Which of 13 crystals that contain indium has a Debye temperature of 263.25 K, within 10.00 K? Candidates are calculated one at a time with PBEsol in the unnamed code.

Each candidate's volume per atom, as obtained in earlier calculations, is given here.

```
candidate       structure  volume per atom (Å³)
InCuAuSb             P3m1                  20.3
Ga5InAs6             P3m1                  23.6
Ga2InAs3           P6_3mc                  24.5
In2Rh        antifluorite                  20.7
GaInAs2             P-4m2                  25.4
YSc2InN4           I4/mmm                  12.4
LiIn2BiSeS           Imm2                  28.0
AlGaIn2P4              Cm                  22.7
Ga2InP3            P6_3mc                  21.8
In3Sb2P              P3m1                  31.4
GaIn2Sb3            I-4m2                  32.5
ScZnInO4              R3m                  12.5
AlGa2In3Sb6          C222                  31.6
```

Among crystals that contain indium, earlier results show that a larger volume per atom mostly goes with a lower Debye temperature. This guides the choice of candidates.

First, AlGaIn2P4 is calculated. Its Debye temperature is 362.67 K.

Next, with a larger volume per atom: GaInAs2 (25.4 Å³), giving 274.67 K.

This is too high, so the next candidate has a larger volume per atom: LiIn2BiSeS, with 28.0 Å³. It gives 170.74 K.

After three runs, the search stops with no crystal found. The results and the guiding rule place the required volume per atom between 25.4 Å³ and 28.0 Å³. None of the remaining candidates lies there, and the nearest value obtained is 274.67 K, for GaInAs2.